**Search over the biaxial strain in the (001) plane for a target volume per atom in ZnNi (P4/mmm)**

For ZnNi (P4/mmm), the biaxial strain in the (001) plane required for a volume per atom of 12.175 Å³ within 0.006 Å³ is located by successive PBE runs in VASP. Calculations are available only at the following settings: 0, +1, +2 and +3 %.

The first run, at 0 %, gives 12.100 Å³.

The current value is too low. Since stretching a crystal usually gives it more volume, the next run uses +1 % and gives 12.145 Å³.

A linear fit to the two most recent results places the target near +1.7 %. At +2 %, the nearest setting available, the result is 12.175 Å³.

With this result inside the tolerance, the search concludes after three runs.